The question: which of 12 crystals of space group R3m that contain carbon has an elastic constant C12 of 54.2 GPa, within 9.0 GPa? The elastic constant C12 is calculated with SevenNet-l3i5 in SevenNet 0.13.0, for one candidate at a time. From earlier calculations we have the volume per atom of all candidates. The table lists them.

| candidate | volume per atom (Å³) |
|---|---|
| ZrHf4CN4 | 11.98 |
| NbWSiC | 13.64 |
| TiMoC | 12.68 |
| Zr7NbC4 | 17.54 |
| Si7GeC8 | 10.72 |
| HfCrCN | 10.54 |
| HfMoCN | 11.23 |
| Cd2Sn2C3 | 16.97 |
| Al2TeC | 18.53 |
| TaNbSiC | 14.08 |
| Zr2Hf2CN2 | 14.10 |
| Ge4Sn5C | 26.65 |

Earlier work on crystals of space group R3m that contain carbon helps here. In those crystals, the elastic constant C12 mostly falls as the volume per atom rises. So we pick candidates accordingly.

Our first choice is NbWSiC. The calculation gives 104.8 GPa. Too high. The next candidate should have a larger volume per atom. We take Cd2Sn2C3 (16.97 Å³), which gives 103.9 GPa. The result is above the target. We move to Al2TeC, with a larger volume per atom of 18.53 Å³. Its result is 59.5 GPa. This crystal meets the target of 54.2 GPa. The search is complete.